Effect of strain along [110] under uniaxial stress on the band gap of SiGe (I-4m2), with a target value in view

Using PBEsol in CP2K 2026.2, I look for the strain along [110] under uniaxial stress at which SiGe (I-4m2) reaches a band gap of 0.214 eV, within 0.009 eV. Runs are available at 0, +1, +2 and +3 % and at no other settings.

At 0 %, the result is 0.397 eV.

My first run used the setting at one end of the range, and its result came out too high. That leaves only settings on one side, so I ran +1 % next, which gives 0.334 eV.

From a straight line through the last two points, the target lies at roughly +2.9 %. I use +3 % and get 0.215 eV.

It matches the target of 0.214 eV within the tolerance. Search complete.

For reference, I give the full list of runs in the order in which they were carried out.

<table>
<tr><th>strain (%)</th><th>band gap (eV)</th></tr>
<tr><td>0</td><td>0.397</td></tr>
<tr><td>1</td><td>0.334</td></tr>
<tr><td>3</td><td>0.215</td></tr>
</table>